At which thickness of a film with (100) faces does the mean nearest-neighbour distance of Ti3Al2Ga (C2/m) reach 2.761 Å, within 0.001 Å? To answer this, calculations with r2SCAN in VASP 6.6.1 are run at several settings. For this question we are restricted to runs at 4.2, 8.4, 12.6 and 16.9 Å.

The search opens with a run at 8.4 Å, and the result is 2.766 Å.

This is too high, and a single run does not tell us which way to move, so a second run is made at 12.6 Å. It gives 2.767 Å.

That step was in the wrong direction, and a run on the other side, at 4.2 Å, yields 2.761 Å.

This meets the target of 2.761 Å within the tolerance, and so the search is finished.